This search covers 14 crystals that contain gold. The target is a mean nearest-neighbour distance of 2.44 Å, with a tolerance of 0.02 Å, and I calculate the candidates singly with PBEsol in VASP 6.6.1. Here is the mean atomic mass of every candidate, known in advance.

```
candidate	mean atomic mass (u)
BaCaAu2Si2 (Pmm2)	104.59
AgAuSn8 (C222)	125.45
AlAuHgO4 (R3m)	69.79
Cu3Au (Pmm2)	96.90
AlAuS2 (I-42d)	72.02
AuSn3 (I4/mmm)	138.28
Au2PbP2 (Cmcm)	132.62
LiAuS2 (Pnnm)	67.01
YAuSeO (R3m)	95.21
Cs2ScAuCl6 (P-3m1)	72.04
Ag2AuSb3 (Fmm2)	129.66
LiMnBe3Au3 (R3)	84.98
Zn3Au (Cu3Au type)	98.28
Cu2AuI3 (P3m1)	117.46
```

Earlier results for crystals that contain gold show that those with a higher mean atomic mass mostly have a larger mean nearest-neighbour distance, and I used this to guide my choice.

The first candidate is Cs2ScAuCl6, with a mean nearest-neighbour distance of 2.74 Å. Since the result is too high, I moved to LiAuS2, whose mean atomic mass is lower at 67.01 u. The result is 2.44 Å. This is the crystal I was looking for, so the search ends after two runs.